LDA (VWN) calculations with FLEUR locate the pressure giving MgSnO2 (P4mm) a minimum direct gap of 1.722 eV (tolerance 0.020 eV). Geometries come from an earlier relaxation with PBE+D3(BJ). The accessible settings are restricted to 0, 2, 4 and 6 GPa.

We begin at 6 GPa and obtain 1.493 eV. The opening run at an extreme setting came out too low, which leaves settings on one side only. At 4 GPa, the value is 1.602 eV.

A straight line through the last two runs reaches the target at about 1.8 GPa. The nearest available setting, 2 GPa, gives 1.718 eV. With this result within tolerance, the search for 1.722 eV ends.

All runs described above are listed below in the order performed.

| pressure (GPa) | minimum direct gap (eV) |
|---|---|
| 6 | 1.493 |
| 4 | 1.602 |
| 2 | 1.718 |